# Required strain along [001] under uniaxial stress for a target volume per atom in TiO2 (P4_2/mnm)

This memo tracks a search on TiO2 (P4_2/mnm). The strain along [001] under uniaxial stress is varied until the volume per atom is 10.711 Å³ within 0.005 Å³. All runs use MACE-MPA-0 in MACE. The run grid is fixed at 0, +1, +2 and +3 %. Points between these settings cannot be run.

Start at 0 %. Result: 10.679 Å³. Current result: too low. From physics, stretching a crystal usually gives it more volume. So the search moves to +2 %. Result: 10.745 Å³. By a straight line through the last two results, the target lies at about +1.0 %. Closest setting: +1 %. It gives 10.714 Å³. This falls within the tolerance, and the search is done.